This section describes a search for the strain along [001] under uniaxial stress that brings the minimum direct gap of Li3PSe2S2 (Fmm2) to 1.676 eV, with a tolerance of 0.009 eV. All runs use PBE in ABINIT. Runs are restricted to the settings -4.5, -3, -1.5 and 0 %.

A first calculation at 0 % yields 1.789 eV.

The first run was made at the extreme setting of the range, and the value obtained there was too high. Only settings on one side remain, so −1.5 % is run next. It gives 1.730 eV.

A straight line through the last two runs reaches the target at about −2.9 %. The nearest available setting, −3 %, is used next and gives 1.674 eV.

The search therefore ends, the target of 1.676 eV having been reached within the tolerance after three runs.